Among 9 crystals of space group Pmm2 that contain oxygen, we look for one with a band gap of 2.3 eV, within 0.1 eV, calculating each candidate separately with PBE+rVV10L in VASP 6.6.1. The structures used here come from an earlier relaxation with PBE. The table below lists the mean atomic mass of each candidate, which is already known.

```
candidate     mean atomic mass (u)
BaSrHf2O6                    67.79
AlGaCo2Ag2O6                 43.86
SrCaZr2O6                    40.61
Ba2HfTiO6                    59.70
SrCaHf2O6                    58.07
SrCaSn2O6                    46.11
Ba2ZrTiO6                    50.97
Sr2ScTaO6                    49.71
SrCaTi2O6                    31.94
```

Among crystals of space group Pmm2 that contain oxygen, a higher mean atomic mass mostly goes with a larger band gap, according to earlier results. The search uses this to choose the next candidate.

First in line is AlGaCo2Ag2O6, with a calculated value of 0.0 eV.

This is too low, so a crystal with a higher mean atomic mass is tried next: BaSrHf2O6, whose mean atomic mass is 67.79 u. It gives 3.6 eV.

Next comes Ba2HfTiO6, whose mean atomic mass of 59.70 u is closest to the linear estimate of 59.15 u. Its result is 2.4 eV.

The result is close enough to 2.3 eV, so this crystal is the one the search was looking for.